Which shear strain between [100] and [001] gives the wanted mean nearest-neighbour distance for PbTiO3 (P4mm)

The question was which shear strain between [100] and [001] brings the mean nearest-neighbour distance of PbTiO3 (P4mm) to 1.9932 Å, give or take 0.0008 Å. I answered it with PBEsol runs in VASP. Keep in mind that the settings are limited to 0, +1.2, +2.4 and +3.6 %.

At 0 %, the result was 1.9991 Å.

The value from the first run was too high, and that run already used an extreme setting. So the search can only go one way. +2.4 % comes next and gives 1.9880 Å.

A straight line through the last two runs reaches the target at about +1.3 %. The nearest available setting is +1.2 %. It gave 1.9932 Å.

This lies within the tolerance of the target. The search took three runs.